**A search of crystals that contain osmium for a specified formation energy**

Using PBE in CP2K, the formation energy is calculated for one candidate after another, in order to find which of 11 crystals that contain osmium reaches -0.545 eV/atom within 0.050 eV/atom.

The table below lists the volume per atom of each candidate, as obtained in earlier calculations.

```
candidate  structure  volume per atom (Å³)
RbOs2O6        Fd-3m                  14.7
LiOsO3          R-3c                  10.0
SrCaOsH6       F-43m                  11.5
Na2OsSe4       P-62m                  22.8
Sr2OsH6        Fm-3m                  12.5
Ba2ZnOsO6      Fm-3m                  13.8
LaYMgOs        F-43m                  24.2
CaOsTeO2      P4/mmm                  18.6
Lu3ScOs8        P3m1                  17.2
AlOs2Mo      Heusler                  14.4
LuYMgOs        F-43m                  21.5
```

Among crystals that contain osmium, a larger volume per atom has in earlier results mostly gone with a higher formation energy, and the search is guided accordingly.

1. For AlOs2Mo, the first candidate, the calculation gives -0.094 eV/atom.
2. As the value exceeds the target, the next candidate should have a smaller volume per atom. This is SrCaOsH6, at 11.5 Å³, which gives -0.577 eV/atom.

This crystal is therefore the one sought, and the search ends.